At which thickness of a film with (10-11) faces does Mo2N (R-3m) have a surface energy of 1.95 J/m², within 0.01 J/m²? The calculations below, done with PET-OMat-S in UPET 0.3.1, answer this. The available settings for runs are 4.9, 7.3, 9.8 and 12.2 Å, and no others.

At 12.2 Å, the first run gives 2.10 J/m². With the first run at the limit of the range giving a value that was too high, every remaining setting lies on one side of it. Next in line was 9.8 Å, which gave 2.09 J/m². The value moved toward the target but did not reach it. At 7.3 Å, further along, it is 2.07 J/m². Since the last step helped but not enough, the next setting is 4.9 Å, which gives 1.96 J/m². This lies within the tolerance of the target, which ends the search.